Using PBEsol in GPAW, runs on ZnCr4SiC2 (P-6m2) are made at several values of biaxial strain in the (0001) plane until the strain normal to the plane comes to 1.29 %, within 0.10 %. No settings other than -1.6, -0.8, +0.8 and +1.6 % could be computed in this series.

The initial run at +1.6 % returned -1.28 %. Since the value so far is too low and a crystal that is stretched in a plane usually gets thinner across it, the search continued with +0.8 %. This run gave -0.64 %.

A straight line through the last two runs reaches the target at about -1.61 %. The nearest available setting, -1.6 %, gave 1.30 %. This result falls within the accepted tolerance around the target of 1.29 %. No further setting was tested.